### Biaxial strain in the (11-20) plane as a means of setting the density of ZnHgS2 (P3m1)

The aim is to find the biaxial strain in the (11-20) plane at which ZnHgS2 (P3m1) has a density of 6.314 g/cm³, to within 0.010 g/cm³. Calculations were carried out with LDA in VASP 6.6.1. The setting may take the values 0, +1, +2 and +3 % and no others.

The value obtained at +1 %, the starting point, is 6.294 g/cm³. The result up to this point is too low. Given that stretching a crystal usually lowers its density, the setting 0 % is taken next, and it gives 6.348 g/cm³. Between the adjacent settings 0 % and +1 %, the results bracket the target of 6.314 g/cm³, yet both lie outside the tolerance. The best available choice is therefore +1 %, which gives 6.294 g/cm³. By linear interpolation, the target corresponds to about +0.6 %.